At which biaxial strain in its plane does the film height of TiSe2 (single layer) reach 3.09 Å, within 0.01 Å? PET-OMat-S calculations in UPET answer this. The entries for this crystal cover -1.2, 0, +1.2 and +2.4 % and no other settings.

The first run, at 0 %, gives 3.12 Å. Too high so far. A second run at +2.4 % fixes the direction and gives 3.05 Å. A straight line through the last two runs reaches the target at about +1.0 %. The nearest available setting, +1.2 %, gives 3.09 Å. The result lies within the tolerance, and the search stops here.